Identifying a crystal with a required maximum zone-centre phonon frequency without LO shift among crystals of three elements

We sought, among 16 crystals of three elements, a crystal with a maximum zone-centre phonon frequency without LO shift of 839 cm⁻¹, within 100 cm⁻¹. The maximum zone-centre phonon frequency without LO shift was calculated for one candidate at a time with r2SCAN+D3(BJ) in the unnamed code. The candidates and their known mean atomic mass are as follows.

| candidate | structure | mean atomic mass (u) |
|---|---|---|
| ZnSn2O3 | P2_1/m | 58.5 |
| BaClF | P4/nmm | 63.9 |
| Al4GaSb5 | R3m | 78.6 |
| Al4GaP5 | R3m | 33.3 |
| BiSbTe3 | P2/m | 142.7 |
| TeH3C4 | P2_1/c | 22.3 |
| LuNbO4 | I4_1/a | 55.3 |
| CaTiO3 | R3c | 27.2 |
| H6Se4C13 | P-1 | 20.8 |
| Cs2SiF6 | Fm-3m | 45.3 |
| GaAlN2 | P-4m2 | 31.2 |
| GaCuSe2 | I-42d | 72.8 |
| Ti3Te5Se | R3 | 95.6 |
| Mg2SiO4 | P-3m1 | 20.1 |
| Ca2Al2Se5 | P-3m1 | 58.8 |
| Mg2Al2Se5 | P-3m1 | 55.3 |

Previous results for crystals of three elements show a general tendency for the maximum zone-centre phonon frequency without LO shift to be lower when the mean atomic mass is higher, and candidates were chosen with this in mind.

We began with GaCuSe2, obtaining a maximum zone-centre phonon frequency without LO shift of 251 cm⁻¹.

This is too low, so a crystal with a lower mean atomic mass was chosen next: LuNbO4, with a mean atomic mass of 55.3 u. It gives 802 cm⁻¹.

This crystal is therefore the one sought, and the search ends here.